The aim is to find the thickness of a film with (001) faces for which SiC (rock salt) has a mean nearest-neighbour distance of 1.989 Å, to within 0.001 Å. Calculations with PET-OMat-S, carried out in UPET 0.3.1, serve this purpose. For this purpose, computations are limited to the values 4.1, 8.1, 12.2 and 16.2 Å.

At 8.1 Å, the first run produces a value of 2.008 Å.

The value exceeds the target, but one run gives no indication of the direction to take. A second run at 16.2 Å gives 2.017 Å.

The value moved away from the target. The direction is therefore reversed, and a run at 4.1 Å produces 1.989 Å.

This agrees with the target within the tolerance, so no further calculation is required.